Which biaxial strain in the (100) plane gives HfTi2NbSi4 (Pmmm) a volume per atom of 15.973 Å³, allowing 0.030 Å³? The answer comes from calculations with PET-OMat-S, run in UPET. Runs can only be done at -1.6, -0.8, 0, +0.8 and +1.6 %. Nothing in between is available.

The first run, at 0 %, gives 15.828 Å³. The value so far is too low. Since stretching a crystal usually gives it more volume, the next run moves to +1.6 %, which gives 16.104 Å³.

A straight line through the last two runs reaches the target at about +0.84 %. The nearest available setting is +0.8 %, which gives 15.961 Å³. That is close enough to the target of 15.973 Å³, so the search stops here after three runs.